We calculate the volume per atom of 9 crystals that contain tantalum one after the other with r2SCAN in the unnamed code, until a value lies within 0.6 Å³ of 14.3 Å³. The mean atomic mass of each candidate is already known and listed below.

```
candidate            mean atomic mass (u)
TaAgO3 (R-3c)                       67.36
TaAl3Ru2 (P4mm)                     77.34
Ta4InTe4Se4 (F-43m)                128.07
Ti2Ta3NbN6 (P-6m2)                  67.96
Mg2TaO3 (Immm)                      46.26
TaVSi4 (P2)                         57.37
HfTa3Si2 (Fmm2)                    129.58
LaTaO4 (Pmn2_1)                     63.98
Ta8NiPt3 (P422)                    174.29
```

Within crystals that contain tantalum, earlier results link a higher mean atomic mass to a larger volume per atom in most cases. Candidates are chosen with this in mind.

1. The search begins with TaVSi4, which gives 13.5 Å³.
2. Too low. Next is TaAgO3, whose mean atomic mass is higher at 67.36 u. Result: 12.1 Å³.
3. Contrary to the rule of thumb, TaAgO3 lies further from the target than the previous candidate. The mean atomic mass evidently does not decide the outcome alone, and the search goes on. To bring the value up, TaAl3Ru2 is chosen for its higher mean atomic mass of 77.34 u. It yields 14.4 Å³.

This value matches the target of 14.3 Å³ within the tolerance, so the search ends with this crystal.